Finding the biaxial strain in the (001) plane that gives AlGa2P3 (I-4m2) a chosen density

The question here is at which biaxial strain in the (001) plane the density of AlGa2P3 (I-4m2) reaches 3.546 g/cm³, within 0.006 g/cm³. We answer it with calculations using PBEsol in VASP. Keep in mind that runs exist for -1.5, -0.75, 0, +0.75 and +1.5 % only.

We start at -1.5 %, which gives 3.609 g/cm³. The value so far is too high. Since stretching a crystal usually lowers its density, the next run moves to 0 %, which gives 3.550 g/cm³. Since this is within the tolerance, the search is complete.